# Exercise: a search through crystals that contain tin for a chosen density

Which of 11 crystals that contain tin has a density of 9.75 g/cm³, within 0.20 g/cm³? We calculate the density with PBEsol in VASP, one candidate at a time.

Each candidate comes with a known mean atomic mass, shown in this table.

<table>
<tr><th>candidate</th><th>mean atomic mass (u)</th></tr>
<tr><td>Ge9Sn4C3 (P3m1)</td><td>72.78</td></tr>
<tr><td>InAuSn (P4/nmm)</td><td>143.50</td></tr>
<tr><td>SnPbTeSe (Pm)</td><td>133.12</td></tr>
<tr><td>Hf2SnPb3O9 (Cm)</td><td>82.75</td></tr>
<tr><td>ZrGe2SnO6 (I4mm)</td><td>45.12</td></tr>
<tr><td>AuPd2Sn (P4/mmm)</td><td>132.13</td></tr>
<tr><td>BaSnP2O8 (P-3m1)</td><td>37.16</td></tr>
<tr><td>Cd2GeSnAs4 (Aem2)</td><td>89.48</td></tr>
<tr><td>Sr2SnO4 (I4/mmm)</td><td>51.14</td></tr>
<tr><td>Mg2AgSn2 (I4_1/amd)</td><td>78.78</td></tr>
<tr><td>Ge3Sn5 (P-43m)</td><td>101.43</td></tr>
</table>

We pick candidates with one trend in mind. In earlier results for crystals that contain tin, a higher mean atomic mass mostly came with a higher density.

1. First we calculate Sr2SnO4 and obtain 5.73 g/cm³.
2. That is too low, so the next candidate should have a higher mean atomic mass: Cd2GeSnAs4, with 89.48 u. It gives 5.56 g/cm³.
3. Unexpectedly, Cd2GeSnAs4 lands further from the target than before. The mean atomic mass alone does not decide the result. We keep searching. We need a higher result, which points to a higher mean atomic mass. InAuSn, with 143.50 u, gives 9.92 g/cm³.

The result is within the tolerance, and this crystal is the one the search was after.